The task is to pick from 12 crystals of three elements the one whose volume per atom comes within 1.00 Å³ of 11.22 Å³. Calculations with SevenNet-l3i5+D3(BJ) in SevenNet are run for one candidate at a time. For each candidate we already know the mean atomic mass, as shown in the following table.

| candidate | structure | mean atomic mass (u) |
|---|---|---|
| Ga3InAs4 | Cm | 77.96 |
| LiGaO2 | P4/mmm | 27.17 |
| Ga2InN3 | P3m1 | 49.38 |
| Mg2PI | R3m | 51.62 |
| GaAlN2 | Cm | 31.18 |
| ZnPbTe2 | P-4m2 | 131.94 |
| Cs3MgCl5 | I4/mcm | 66.70 |
| Li8ZrO6 | R-3 | 16.18 |
| YAlN2 | P-6m2 | 35.98 |
| Mo4Se7S | R3m | 80.72 |
| Ba2PCl | R-3m | 85.27 |
| MgSnO2 | Imma | 43.75 |

The search is guided by a trend seen in earlier results for crystals of three elements. In these, the ones with a higher mean atomic mass mostly have a larger volume per atom as well. First we calculate Li8ZrO6 and obtain a volume per atom of 8.81 Å³. We are below the target and therefore move to a higher mean atomic mass. For LiGaO2, at 27.17 u, we find 8.40 Å³. The step to LiGaO2 went against the rule of thumb and away from the target. The mean atomic mass alone does not settle the matter, so we go on. We are below the target and therefore move to a higher mean atomic mass. For YAlN2, at 35.98 u, we find 13.91 Å³. If the last two results are joined by a straight line, the target falls at a mean atomic mass of about 31.68 u. The remaining candidate closest to this is GaAlN2, with 31.18 u, and we find 10.93 Å³. We have therefore found the crystal we were looking for, after four runs in total.